Target for this search: a static permittivity of 43 for ZrHfO4 (P-4m2), within 1, set by choosing the biaxial strain in the (001) plane. The runs are done with PBEsol in VASP. The available settings are -3, -2, -1 and 0 %, and runs at settings in between are not possible.

Starting at 0 %, the calculation gives 55.

Starting from an end setting gave a result that is too high. The search therefore proceeds in the one direction left open, to -2 %, where the result is 36.

From the last two runs, a straight line puts the target at about -1.3 %. Closest to that is -1 %, with a result of 43.

That is close enough to 43, and the search stops after three runs.